Sought is the one among 10 crystals that contain oxygen whose density equals 4.218 g/cm³ within 0.100 g/cm³. Each candidate is calculated in turn with vdW-DF2 using SIESTA 5.4.2. Below, each candidate appears with its known mean atomic mass.

| candidate | mean atomic mass (u) |
|---|---|
| Ca2ZnCdO4 (P-42m) | 40.2 |
| Ti8O13 (R-3) | 28.1 |
| NaNbO3 (R3c) | 32.8 |
| Zr2HfGeO8 (Cm) | 46.8 |
| LiTaO3 (R3c) | 47.2 |
| Ta2O5 (I4/mmm) | 63.1 |
| Li2TaNbO6 (R3) | 38.4 |
| Si2GeSnO8 (C2) | 31.3 |
| MgZrO3 (Cm) | 32.7 |
| VWO4 (Cmmm) | 49.8 |

Guiding the choice is a trend seen in earlier results for crystals that contain oxygen: a higher mean atomic mass mostly goes with a higher density. The search begins with Si2GeSnO8, which gives 3.431 g/cm³. For Li2TaNbO6, chosen for its higher mean atomic mass of 38.4 u after a result that was too low, the calculation gives 5.616 g/cm³. The last two results, joined by a straight line, point to a mean atomic mass of about 33.9 u. Taking NaNbO3 (32.8 u), the closest remaining, gives 4.244 g/cm³. The target of 4.218 g/cm³ is met within the tolerance by this crystal, and no further candidates are needed.